### Search over share of O replaced by N for a target distance to the site's neighbours in AlInO3 (R3m)

Using CHGNet 0.3.0+D3(BJ) in the chgnet package, we searched for the share of O replaced by N that brings the distance to the site's neighbours of AlInO3 (R3m) to 1.946 Å, with a tolerance of 0.003 Å. Only the settings 0, 4.76, 8.33 and 16.67 % were available for runs, and no values between them have been computed.

At 0 %, the first calculation returned 1.892 Å. Since the first result was too low and had come from a setting at the edge of the range, every remaining candidate lay on a single side of it. The search moved to 8.33 %, and this run gave 1.916 Å.

Following a straight line through the previous two results, we expected to meet the target at about 18.7 %. The closest available setting, 16.67 %, gave 1.946 Å. The result matches the target of 1.946 Å within the tolerance, and with three runs made the search was finished.